Looking through crystals of three elements for a wanted volume per atom

Search over 14 crystals of three elements for a volume per atom of 15.81 Å³, to within 0.80 Å³. Calculations: PBE+U in VASP, one crystal at a time. Candidates with their known mean atomic mass:

<table>
<tr><th>candidate</th><th>structure</th><th>mean atomic mass (u)</th></tr>
<tr><td>EuMgPb</td><td>Pnma</td><td>128</td></tr>
<tr><td>Eu2Cu6P5</td><td>I4/mmm</td><td>65</td></tr>
<tr><td>V2Cd3O7</td><td>Cmc2_1</td><td>46</td></tr>
<tr><td>GdCo4C</td><td>P6/mmm</td><td>67</td></tr>
<tr><td>Gd2Fe21B6</td><td>Fm-3m</td><td>54</td></tr>
<tr><td>Ni3PF12</td><td>Im-3m</td><td>27</td></tr>
<tr><td>Tl2NiF5</td><td>Cmcm</td><td>70</td></tr>
<tr><td>GdZn2Al</td><td>R-3m</td><td>79</td></tr>
<tr><td>Ni6PbO8</td><td>I4/m</td><td>46</td></tr>
<tr><td>LiFe5F12</td><td>Cmmm</td><td>29</td></tr>
<tr><td>Eu4InCo</td><td>F-43m</td><td>130</td></tr>
<tr><td>K6Mn2O7</td><td>P2_1/c</td><td>30</td></tr>
<tr><td>Ca2MnF6</td><td>Cmce</td><td>28</td></tr>
<tr><td>MgMn8O13</td><td>R-3</td><td>31</td></tr>
</table>

In earlier results for crystals of three elements, a larger volume per atom was mostly found together with a higher mean atomic mass. This steers the choice.

1. Started with Ni6PbO8. Its volume per atom comes out at 14.08 Å³.
2. Going to a higher mean atomic mass because the value is too low: Gd2Fe21B6, mean atomic mass 54 u, result 11.08 Å³.
3. Gd2Fe21B6 breaks the rule of thumb, moving away from the target. So the mean atomic mass does not settle the matter by itself. Carrying on. Since the last result is too low, tried GdZn2Al (a higher mean atomic mass, 79 u) and got 19.56 Å³.
4. Linear estimate from the last two results: target near a mean atomic mass of 68 u. Closest remaining candidate is GdCo4C (67 u). Result: 12.21 Å³.
5. A straight line through the last two results puts the target at a mean atomic mass of about 73 u. Nearest of those left is Tl2NiF5, at 70 u, and it gives 16.47 Å³.

Match found: this is the crystal that was looked for. Search closed.